One candidate at a time, PBE calculations in VASP 6.6.1 give the formation energy of 12 crystals of space group Pmm2 until one reaches -0.645 eV/atom, within 0.090 eV/atom.

Known from earlier calculations, the mean nearest-neighbour distance values of the candidates are as follows.

\begin{tabular}{lr}
\hline
candidate & mean nearest-neighbour distance (Å) \\
\hline
TaWN2 & 2.2171 \\
YScAl2Ga2N6 & 2.0861 \\
Ba2ZrTiS6 & 2.6038 \\
ZrHf2Nb & 2.9964 \\
Ga3InSbAs3 & 2.5466 \\
ZrTi2WSi4 & 2.5800 \\
In4AsN3 & 2.2578 \\
Ga3AlAs4 & 2.4847 \\
CoNi3PdPt3 & 2.6046 \\
Ti2SnPb3O9 & 2.0252 \\
LiTi2AlO6 & 1.8019 \\
Fe2CoNi2Pt3 & 2.5966 \\
\hline
\end{tabular}

In earlier results on crystals of space group Pmm2, mean nearest-neighbour distances and formation energies mostly rise together: a larger mean nearest-neighbour distance, a higher formation energy. That guides the choice.

Ga3InSbAs3 comes first, with a formation energy of -0.245 eV/atom. The last result is above the target, so the search moves to a smaller mean nearest-neighbour distance. Ga3AlAs4, with 2.4847 Å, gives -0.382 eV/atom. Too high. A crystal with a smaller mean nearest-neighbour distance comes next: In4AsN3, at 2.2578 Å. It gives 0.138 eV/atom. The result for In4AsN3 moved away from the target, against the rule of thumb. Mean nearest-neighbour distance is not all that counts. To bring the value down, the next candidate has a smaller mean nearest-neighbour distance: Ti2SnPb3O9 (2.0252 Å). It returns -2.016 eV/atom. Joining the last two results by a straight line points to a mean nearest-neighbour distance of roughly 2.1732 Å. TaWN2 lies nearest with 2.2171 Å and yields -0.624 eV/atom. This is the crystal that was looked for.